Share of Sb replaced by P as a route to a target bulk modulus in GaSb (zinc blende)

At which share of Sb replaced by P does the bulk modulus of GaSb (zinc blende) reach 50.13 GPa, within 2.00 GPa? Calculations with PBEsol in VASP answer this. Runs could be performed at 0, 25, 50, 75 and 100 % and at no other settings.

The search begins at 25 %, which gives 57.48 GPa. A second run at 75 % is needed, because the value is too high and one run does not reveal which way to move. It gives 73.50 GPa.

On a straight line through the two latest results, the target falls at about 2 %, and the run at 0 %, the nearest available setting, gives 51.46 GPa. The result falls within the tolerance, which concluded the search.